Among 8 crystals that contain indium, a crystal with an effective electron mass of 0.48 mₑ, within 0.01 mₑ, was sought. Candidates were calculated one after another with RPBE in VASP. The structures used here had previously been relaxed with PBEsol.

The band gap of each candidate was already known from earlier calculations and is listed below.

```
candidate            band gap (eV)
YSc2In2N5 (R-3m)             1.381
Sc3In2N5 (Immm)              1.066
MgInPO5 (P2_1/c)             3.067
ScInN2 (C2/m)                1.533
BaInAs (P3m1)                0.535
Mg2AlInP2O10 (P2_1)          4.036
ScAlIn2O6 (R3)               2.794
Y2ScAlIn4N8 (P3m1)           0.950
```

For crystals that contain indium, a larger band gap had mostly coincided with a larger effective electron mass in earlier results, so candidates were selected with this in mind. The first candidate was Y2ScAlIn4N8, whose effective electron mass came out as 0.18 mₑ. To bring the value up, the search moved to a larger band gap: Mg2AlInP2O10, with 4.036 eV, gave 0.56 mₑ. Based on a linear estimate from the last two results, the target corresponded to a band gap of about 3.386 eV. Next came MgInPO5, the nearest remaining candidate (3.067 eV), which gave 0.48 mₑ. The search therefore ended with this crystal, which came within the tolerance of the target.